## Finding the biaxial strain in its plane that gives BN (single layer) a chosen mean nearest-neighbour distance

We want to know at which biaxial strain in its plane the mean nearest-neighbour distance of BN (single layer) comes to 1.4583 Å, allowing a deviation of 0.0020 Å. Calculations with PBEsol in ABINIT 10.8.3 give the answer. You may choose only among 0, +0.75, +1.5 and +3 %, since no other settings can be run.

We start at 0 %. This gives 1.4463 Å. To correct a value that is too low, we use the fact that stretching a crystal usually moves its atoms apart. This leads to +1.5 %, and the run gives 1.4680 Å. A linear estimate from the last two runs puts the target near +0.83 %. The nearest setting we can use is +0.75 %. It gives 1.4572 Å. That is close enough to 1.4583 Å, and no further runs are needed.